## Screening crystals that contain silicon by maximum zone-centre phonon frequency without LO shift

A maximum zone-centre phonon frequency without LO shift of 1077.93 cm⁻¹, to within 20.00 cm⁻¹, is wanted from among 11 crystals that contain silicon. The maximum zone-centre phonon frequency without LO shift is worked out in UPET 0.3.1 with PET-OMat-S+D3(BJ), one crystal at a time.

Values of volume per atom for the candidates come from earlier calculations and are given below.

| candidate | volume per atom (Å³) |
|---|---|
| SiSe2 (rutile) | 20.952 |
| ZrSiS (P4/nmm) | 16.546 |
| Hf3Si3N8 (P-6) | 13.397 |
| SiO2 (I-42d) | 14.668 |
| SiS2 (I-42d) | 21.341 |
| Zr3Si3N8 (R3) | 11.711 |
| TiPtSi (half-Heusler) | 16.517 |
| SiGe5P6 (Cm) | 19.317 |
| Si2Ge3Sn (Imm2) | 23.480 |
| HfSiC2 (P3m1) | 12.974 |
| SiSe2 (I-42d) | 25.232 |

In earlier results for crystals that contain silicon, the maximum zone-centre phonon frequency without LO shift was mostly lower where the volume per atom was larger. This rule, limited to crystals that contain silicon, informs the selection.

Starting with SiSe2 (I-42d), the result is 440.38 cm⁻¹.

The result falls short. Choosing a smaller volume per atom leads to SiO2 (14.668 Å³), which gives 1080.98 cm⁻¹.

The crystal matches the target of 1077.93 cm⁻¹, so no further crystals need checking.